**Locating the biaxial strain in the (001) plane at which TiNbCo4 (F-43m) reaches a target density**

Search over biaxial strain in the (001) plane for TiNbCo4 (F-43m). Goal: density 8.425 g/cm³ ± 0.010 g/cm³. Each run uses PBE in the unnamed code. Runs are available only at -1.5, -0.75, 0, +0.75 and +1.5 %.

Run 1 at 0 % yields 8.361 g/cm³. Stretching a crystal usually lowers its density. With the value too low, the next run uses -0.75 % and gives 8.431 g/cm³. The target is 8.425 g/cm³, and this result is within tolerance. The search ends after two runs.